**Selection by estimated Vickers hardness within a set of crystals that contain silicon**

Among 10 crystals that contain silicon, which one has an estimated Vickers hardness of 8.09 GPa? The tolerance is 0.30 GPa. Candidates are calculated one after another with PET-MAD-S 1.6 in UPET 0.3.1. Earlier calculations provide one mean nearest-neighbour distance per candidate. The table lists these values.

| candidate | mean nearest-neighbour distance (Å) |
|---|---|
| Si2GeSn2 (R3m) | 2.5380 |
| Si9Sn (R3m) | 2.3730 |
| Si5Ge2Sn5 (Pmm2) | 2.5349 |
| SiGe4SnN8 (I-4) | 1.8142 |
| Si7Sn (I-42m) | 2.3872 |
| Si3GeSn2 (Imm2) | 2.5015 |
| Si2Ge3Sn (Cc) | 2.4353 |
| Si2GeSnC2 (I-4m2) | 2.0664 |
| Si9GeSn2 (Fmm2) | 2.4011 |
| Si2Ge2SnC (Cm) | 2.1352 |

Earlier results for crystals that contain silicon show that those with a larger mean nearest-neighbour distance mostly have a lower estimated Vickers hardness. This trend guides the choice of candidates.

First, Si2Ge3Sn is calculated. The result is 6.06 GPa. The target is higher than this result. A candidate with a smaller mean nearest-neighbour distance is therefore chosen. Si9Sn, at 2.3730 Å, gives 7.32 GPa. The value is below the target. The next candidate needs a smaller mean nearest-neighbour distance. Si2GeSnC2 has 2.0664 Å and gives 12.75 GPa. The value is above the target. The next candidate needs a larger mean nearest-neighbour distance. Si2Ge2SnC has 2.1352 Å and gives 7.90 GPa. This crystal meets the requirement. The search ends after four runs.